Runs with PBEsol in VASP 6.6.1 determine at which strain along [0001] under uniaxial stress the transverse strain of CoNi2Pt2Si4 (P3m1) comes to −0.079 %, within 0.020 %. Results can be obtained for -1, -0.5, +0.5 and +1 %, but not for intermediate or other settings.

The run at −1 % comes first and gives 0.194 %. The current value is too high, and a crystal that is stretched in one direction usually shrinks across it. The search therefore moves to +0.5 %, which yields −0.071 %. With the target of −0.079 % met within tolerance, no further run is needed. The search took two runs.